The goal is a density of 5.624 g/cm³ for MgGeN2 (R-3m), within 0.008 g/cm³. We change the strain along [0001] under uniaxial stress and calculate the density with PET-MAD-S 1.6, using UPET 0.3.1. You can run the calculation at -1.6, -0.8, 0, +0.8 and +1.6 %, but at no other setting.

We start at 0 %. The result is 5.548 g/cm³.

So far the result is too low. We use a known fact here: stretching a crystal usually lowers its density. This points to −1.6 %, which gives 5.622 g/cm³.

This is close enough to 5.624 g/cm³. We stop after two runs.